The study seeks the biaxial strain in the (001) plane at which In6AsP5 (C222) has a minimum direct gap of 0.587 eV, within 0.020 eV. We run r2SCAN+D3(BJ) in VASP 6.6.1 to find it. The crystal structures stem from an earlier r2SCAN relaxation. Runs are available at -2.4, -1.2, 0, +1.2 and +2.4 % and at no other setting.

Our first run uses 0 % and returns 0.865 eV. The value lies above the target. With only one run, the direction is unclear, so a second run at -1.2 % follows and gives 0.887 eV. The value moves away from the target, so the next run lies on the other side, at +1.2 %, and yields 0.726 eV. The last two runs define a straight line that hits the target at about +3.3 %. We calculate at the nearest available setting, +2.4 %, which gives 0.589 eV. That meets the target of 0.587 eV within the tolerance, and the search stops after four runs.